Searching among crystals of three elements for a given shear modulus

Calculations with PET-OMat-S in UPET 0.3.1 are used to find which of 10 crystals of three elements has a shear modulus of 24.49 GPa, within 4.00 GPa. They are made for one candidate at a time.

The table below lists the mean nearest-neighbour distance of each candidate, as known from earlier calculations.

| candidate | structure | mean nearest-neighbour distance (Å) |
|---|---|---|
| HfTi2N3 | Immm | 2.142 |
| In3BP4 | P-43m | 2.244 |
| Al3Co4Si | R3 | 2.338 |
| Cs2RbGa9 | I-4m2 | 2.872 |
| FePtSi2 | P2_1 | 2.385 |
| Cd5Te2S3 | R3m | 2.626 |
| Al3AsP2 | Cm | 2.397 |
| TiVSi4 | F222 | 2.503 |
| TaVGe2 | R-3m | 2.546 |
| V6BiSb | P-6m2 | 2.582 |

In earlier results for crystals of three elements, the crystals whose mean nearest-neighbour distance is larger mostly have a shear modulus that is lower. This trend guides the choice.

1. Starting with In3BP4, we find a shear modulus of 39.50 GPa.
2. Too high. Following the rule of thumb, we choose Al3Co4Si, whose mean nearest-neighbour distance of 2.338 Å is larger, and find 83.82 GPa.
3. With Al3Co4Si the value moved the wrong way. The mean nearest-neighbour distance guides the search, but it does not decide everything, and we carry on. To bring the value down, we move to a larger mean nearest-neighbour distance and take Cd5Te2S3, at 2.626 Å. The calculation gives 14.51 GPa.
4. Joining the last two results by a straight line, we expect the target at a mean nearest-neighbour distance of about 2.585 Å. Among those left, V6BiSb (2.582 Å) is nearest and gives 21.81 GPa.

Since the result is within the tolerance, the search has found its crystal.